This experiment searches 12 sheets that contain hafnium for an ionisation energy of 6.8 eV, with a tolerance of 0.1 eV. The ionisation energy of each candidate is obtained separately with HSE06@PBE in GPAW 26.7.0. Structural relaxation preceded these calculations and was done with PBE+D3(BJ). For each candidate, the band gap is already available from previous calculations, as follows.

<table>
<tr><th>candidate</th><th>form</th><th>band gap (eV)</th></tr>
<tr><td>HfO2</td><td>2 layers</td><td>6.5</td></tr>
<tr><td>Hf3SeS5</td><td>2 layers</td><td>1.7</td></tr>
<tr><td>HfS3</td><td>single layer</td><td>2.0</td></tr>
<tr><td>HfPt2Se6</td><td>2 layers</td><td>1.1</td></tr>
<tr><td>HfSnSe4</td><td>single layer</td><td>1.3</td></tr>
<tr><td>Hf3Se5S</td><td>2 layers</td><td>1.3</td></tr>
<tr><td>ZrHf2Se6</td><td>3 layers</td><td>1.1</td></tr>
<tr><td>Hf4PtSe2S8</td><td>single layer</td><td>1.6</td></tr>
<tr><td>HfPtSe4</td><td>single layer</td><td>1.2</td></tr>
<tr><td>HfSe2</td><td>5 layers</td><td>1.1</td></tr>
<tr><td>HfSn3Se8</td><td>2 layers</td><td>0.8</td></tr>
<tr><td>Hf2Se3S</td><td>2 layers</td><td>1.3</td></tr>
</table>

Within sheets that contain hafnium, the band gap and the ionisation energy have so far tended to rise together, those with a larger band gap mostly having a higher ionisation energy. This informs the selection.

1. The first candidate is HfSnSe4, and its ionisation energy comes out at 6.2 eV.
2. This is too low, so a crystal with a larger band gap is taken next: HfS3, with 2.0 eV. It gives 6.5 eV.
3. Since the value lies below the target, HfO2 is chosen for its larger band gap of 6.5 eV. Its result is 9.1 eV.

After three runs, the search was stopped. The selection rule, applied to the data collected, places the required band gap between 2.0 eV and 6.5 eV. No untried candidate lies within these bounds. Nearest result: HfS3, with 6.5 eV.